Searching among single layers for a crystal with a chosen electron affinity

Target for this search: an electron affinity of 6.042 eV, within 0.100 eV, among 11 single layers. Candidates are calculated in turn with optB88-vdW in CP2K.

From earlier calculations, band gap is already known for each candidate:

```json
[
  {"candidate": "ZrIN", "band gap (eV)": 0.76},
  {"candidate": "BiSb3S6", "band gap (eV)": 0.89},
  {"candidate": "CdH2O2", "band gap (eV)": 2.54},
  {"candidate": "Bi4BrCl3O4", "band gap (eV)": 2.54},
  {"candidate": "PbBi2Te4", "band gap (eV)": 1.09},
  {"candidate": "AlCl3", "band gap (eV)": 5.51},
  {"candidate": "Bi2Se3", "band gap (eV)": 0.93},
  {"candidate": "PbS", "band gap (eV)": 1.81},
  {"candidate": "BiSb3Se6", "band gap (eV)": 0.69},
  {"candidate": "SbAsTe2Se", "band gap (eV)": 0.72},
  {"candidate": "ZrSnSe2S2", "band gap (eV)": 0.00}
]
```

Guiding the choice is a rule from earlier results for single layers: as band gap rises, electron affinity mostly falls. For the first candidate, SbAsTe2Se, the electron affinity comes out at 4.435 eV. Since the result is too low, ZrSnSe2S2 is chosen next for its smaller band gap of 0.00 eV, and it gives 6.020 eV. Here the result is within the tolerance around the target 6.042 eV, so this is the crystal sought.